How to pick, from crystals that contain germanium, a crystal with a chosen effective electron mass

Which of 11 crystals that contain germanium has an effective electron mass of 0.200 mₑ, within 0.030 mₑ? We calculate the effective electron mass with r2SCAN in GPAW, one candidate at a time. Before these calculations, the crystal structures had been relaxed with a different method, PBEsol. Here is the band gap for each candidate, as found in earlier calculations.

```
candidate       structure  band gap (eV)
ZnGeSeC        I2_12_12_1          0.312
SiGeO4               Cmmm          3.827
CsRbGe2Cl6             Pm          4.044
ZnCu2GeS4             I-4          0.993
Si5Ge3               Amm2          0.569
GeF2           P2_12_12_1          4.369
GeSnO4             I4_1md          1.733
Cd2GeSnP4            Aem2          0.447
GeSnO4              I-4m2          1.900
Sr3Ga3SiGe2H3          R3          0.718
SiGe2S6                C2          1.949
```

Among crystals that contain germanium, earlier results show that the effective electron mass is mostly larger when the band gap is larger. This guides our choice of candidate. First up is Cd2GeSnP4, for which we obtain 0.080 mₑ. Too low. The next candidate should have a larger band gap, so we take ZnCu2GeS4, at 0.993 eV, and get 0.181 mₑ. This is within the tolerance of the target, so this crystal is the one we were looking for.